Among 13 crystals that contain aluminium, the one with a band gap of 4.5 eV, within 0.2 eV, is sought. The band gap is calculated with HSE06@PBE in GPAW for one candidate at a time. Relaxed structures from r2SCAN served as input for the calculations reported here. The candidates are listed below together with their mean atomic mass, which is known beforehand.

```
candidate	structure	mean atomic mass (u)
Al5AsP4	Imm2	33.4
YAl3O6	C2/m	26.6
AlAs	Pa-3	51.0
NbAlO4	C2/m	30.6
KZr2AlO6	Amm2	34.5
AlGaBAs3	P3m1	55.4
La2AlBiO6	C2/m	61.0
LaAlO3	Imma	42.8
LiAlTe2	I-42d	72.3
Al2CdTe4	I-4	96.7
Al3SbAsP	P3m1	51.4
AlGa3As3P	Amm2	61.5
AlBN2	R3m	16.5
```

Among crystals that contain aluminium, earlier results show that the band gap is mostly smaller where the mean atomic mass is higher. The candidates are chosen with this in mind. A first calculation is made for Al5AsP4, yielding 2.1 eV. This result is below the target, so a crystal with a lower mean atomic mass is taken next: AlBN2, whose mean atomic mass is 16.5 u. It gives 4.5 eV. With this result inside the tolerance, the crystal is identified as the one sought, after two runs.